This section finds the strain along [110] under uniaxial stress giving TiCoSb (half-Heusler) a density of 7.278 g/cm³, within 0.008 g/cm³, using LAK calculations in VASP 6.6.1. No runs are provided outside the set -2.4, -1.2, 0, +1.2 and +2.4 %.

Starting value: 7.258 g/cm³ at +1.2 %. Value so far: too low. Physically, stretching a crystal usually lowers its density. The search therefore moves to -1.2 %, with the result 7.342 g/cm³. Between -1.2 % and +1.2 % lies the target. The intermediate setting 0 % gives 7.300 g/cm³. The search ends without a match. The target 7.278 g/cm³ lies between the results for the adjacent settings 0 % and +1.2 %, and both are outside the tolerance. +1.2 % comes closest (7.258 g/cm³). A straight line between the two results gives about +0.6 %.